### Adjustment of biaxial strain in the (0001) plane to meet a volume per atom specification for CaZnCdS3 (P3m1)

To find the biaxial strain in the (0001) plane that brings the volume per atom of CaZnCdS3 (P3m1) to 26.3 Å³ (within 0.1 Å³), a series of PET-OMat-S calculations was run in UPET. Only the following settings can be checked: -2, -1, 0, +1 and +2 %.

The first run, at 0 %, gives 25.7 Å³. The value so far is too low. Since stretching a crystal usually gives it more volume, the next run moves to +1 %, which gives 26.0 Å³. On a linear estimate the target lies at about +2.0 %. Running at the nearest available setting, +2 %, yields 26.3 Å³. The result meets the target (26.3 Å³) within tolerance. Search complete.

Run log, in chronological order:

```
strain (%)	volume per atom (Å³)
0	25.7
1	26.0
2	26.3
```